We searched for the biaxial strain in the (001) plane that gave AlInP2 (P-4m2) a mean nearest-neighbour distance of 2.4369 Å, within 0.0007 Å. The calculations used GFN1-xTB in tblite. We could run the calculations at -1, -0.5, 0, +0.5 and +1 % and at no other settings.

We started at -0.5 %. The result was 2.4354 Å. The current value was too low. The next step followed from the fact that stretching a crystal usually moves its atoms apart. We chose 0 %. It gave 2.4389 Å. We stopped here. The neighbours -0.5 % and 0 % gave results on either side of the target of 2.4369 Å, but both fell outside the tolerance. The closer was -0.5 %, at 2.4354 Å. Interpolating linearly between them gave roughly -0.29 %.